Which biaxial strain in the (10-10) plane gives La2SO2 (P-3m1) a density of 5.557 g/cm³? The tolerance is 0.010 g/cm³. Runs with SevenNet-0 in SevenNet 0.13.0 settle this. Each run must use one of the settings -1.2, 0, +1.2 and +2.4 %.

A first calculation at 0 % yields 5.700 g/cm³.
The result up to now is too high. The relevant fact is that stretching a crystal usually lowers its density. This points toward +2.4 %. At +2.4 % the value is 5.555 g/cm³.
The tolerance is met. The search is complete after two runs.
Interpolating between the runs gives about +2.37 % for exactly 5.557 g/cm³.